Which of 10 crystals of space group C2/m reaches a band gap of 0.715 eV, within 0.080 eV? Each candidate is calculated in turn with PBE in Quantum ESPRESSO. The crystal structures had been relaxed beforehand with PBEsol. The table gives the known mean atomic mass of each candidate.

| candidate | mean atomic mass (u) |
|---|---|
| AlCo2AgO4 | 39.6 |
| ScAlN2 | 25.0 |
| Zr6P5C | 59.5 |
| AlCo2AuO4 | 50.7 |
| Si3SnO8 | 27.6 |
| Sc4InN5 | 36.5 |
| ScAlInN3 | 38.1 |
| Pb5TeSe4 | 147.9 |
| Li3In2Bi2 | 95.5 |
| AlCo2CuO4 | 34.0 |

In crystals of space group C2/m, as earlier results show, the band gap mostly falls as the mean atomic mass rises, being smaller where the mean atomic mass is higher, and the choice follows this.

The calculation for Zr6P5C, taken first, yields 0.000 eV. The result is too low, which points to a lower mean atomic mass. The next candidate is therefore Sc4InN5, with a mean atomic mass of 36.5 u, and it gives 0.756 eV. With this value inside the tolerance, the search is complete after two runs.